Among 17 crystals that contain lead, the aim is to find a crystal with a transverse speed of sound of 2.927 km/s, within 0.060 km/s. The calculations use LDA in SIESTA and treat one candidate at a time.

The table below collects the mean nearest-neighbour distance of the candidates, as found in earlier calculations.

| candidate | mean nearest-neighbour distance (Å) |
|---|---|
| ZrPbN2 (R-3m) | 2.3401 |
| GePbC2 (P-4m2) | 2.0749 |
| SrPb3S4 (Pm-3m) | 2.9451 |
| PtPb2 (fluorite) | 2.8923 |
| TiSnPb2O6 (Fm-3m) | 2.1180 |
| Pb4Te3Se (Pm-3m) | 3.1662 |
| NbPbO3 (cubic perovskite) | 2.1753 |
| SnPb2TeSe2 (I4/mmm) | 3.0253 |
| Pb3SeS2 (P-3m1) | 2.9610 |
| Cs2CdPbF6 (Fm-3m) | 2.4103 |
| SnPbC2 (P-4m2) | 2.2090 |
| LiAgPbN2 (P-4m2) | 2.2566 |
| CaPbSe2 (R-3m) | 2.9517 |
| NaLi2Pb (Heusler) | 2.9582 |
| Si7Pb (I-42m) | 2.3807 |
| SrNb2PbO6 (Fm-3m) | 2.1665 |
| PbTe (rock salt) | 3.2036 |

Since earlier results for crystals that contain lead show that those with a larger mean nearest-neighbour distance mostly have a lower transverse speed of sound, the mean nearest-neighbour distance of each candidate offered a guide to where its transverse speed of sound would lie. The first candidate is PtPb2, and its transverse speed of sound comes out as 1.073 km/s. With the value too low, a candidate with a smaller mean nearest-neighbour distance follows. GePbC2, whose mean nearest-neighbour distance is 2.0749 Å, gives 3.317 km/s. The last two results, joined by a straight line, point to a mean nearest-neighbour distance of about 2.2170 Å. Running SnPbC2 (2.2090 Å), the nearest remaining, gives 2.929 km/s. With this, the search has found the crystal it was looking for after three runs.